**Strain along [110] under uniaxial stress needed for the target density of BaZr2PbO6 (P4/mmm)**

We look for the strain along [110] under uniaxial stress at which BaZr2PbO6 (P4/mmm) has a density of 7.434 g/cm³, within 0.007 g/cm³. All runs use LDA in VASP 6.6.1. The available settings are limited to -4.5, -3, -1.5 and 0 %.

Starting at 0 % gives 7.301 g/cm³.

The value so far is too low. Since stretching a crystal usually lowers its density, the next run used −3 %, which gave 7.392 g/cm³.

A straight line through the last two results meets the target at about −4.4 %, so we run at the nearest available setting, −4.5 %, and get 7.437 g/cm³.

The target, 7.434 g/cm³, is met within tolerance. Search complete.

Summary of all runs so far, in the order they were made:

| strain (%) | density (g/cm³) |
|---|---|
| 0 | 7.301 |
| −3 | 7.392 |
| −4.5 | 7.437 |